## Finding the strain along [001] under uniaxial stress that gives C (diamond) the wanted mean nearest-neighbour distance

We want the strain along [001] under uniaxial stress at which C (diamond) has a mean nearest-neighbour distance of 1.5442 Å, to within 0.0005 Å. To find it we run PET-OMat-S in UPET at several settings. Runs are possible only at -0.8, 0, +0.8 and +1.6 %.

Starting point: 0 %, which gives 1.5474 Å. The value so far is too high. Since stretching a crystal usually moves its atoms apart, the next setting to try is −0.8 %, which gives 1.5444 Å. That meets the target of 1.5442 Å within the tolerance, so no further runs are needed.